**Search over pressure for a wanted lattice parameter a of ZnHgSeS (P3m1)**

Calculations with PBE in VASP determine the pressure that brings the lattice parameter a of ZnHgSeS (P3m1) to 4.1003 Å within 0.0020 Å. Calculations can be run at 0, 0.5, 1 and 1.5 GPa and at no other settings.

At 0 GPa: 4.1402 Å. Current value: too high. Because pressure usually shortens the lattice parameters, the search moves to 1 GPa and obtains 4.1125 Å. A straight line through the last two runs reaches the target at about 1.44 GPa. The nearest available setting, 1.5 GPa, gives 4.0996 Å. That matches 4.1003 Å within tolerance, and the search stops here, after three runs.

The table lists every run in the order performed.

| pressure (GPa) | a (Å) |
|---|---|
| 0 | 4.1402 |
| 1 | 4.1125 |
| 1.5 | 4.0996 |